This memo tracks a search: for NbMoSeS3 (single layer), what biaxial strain in its plane brings the density of states near the Fermi level to 0.79 states/eV per atom within 0.01 states/eV per atom? Each run uses GFN1-xTB in tblite 0.8.0. For this study, runs are limited to -1, -0.5, 0, +0.5 and +1 %, with nothing in between.

We start at 0 % and get 0.84 states/eV per atom. That is too high, and one run does not show which way to move, so the second run goes at +0.5 %. It gives 0.87 states/eV per atom. A linear estimate from the last two points puts the target near -0.83 %, so we run the closest setting, -1 %, and get 0.79 states/eV per atom. Close enough to the target of 0.79 states/eV per atom, so we are done after three runs.